**Control of minimum direct gap in SiO2 (rutile) by biaxial strain in the (001) plane**

At which biaxial strain in the (001) plane does the minimum direct gap of SiO2 (rutile) come to 7.163 eV, within 0.020 eV? Calculations with HSE06@PBE, performed in GPAW, are used to answer this. Structural relaxation was carried out in advance with PBEsol, not with the method used for the values reported here. Only the following settings can be evaluated: 0, +0.75, +1.5 and +2.25 %.

At 0 %, the initial run gives 7.534 eV.

With the first run at the limit of the range giving too high a value, the remaining settings all lie on one side of it. Of these, +0.75 % is taken next. The result is 7.408 eV.

A straight line through the last two runs reaches the target at about +2.21 %. The nearest available setting is +2.25 %, which gives 7.168 eV.

The result is close enough to the target, and the search stops after three runs.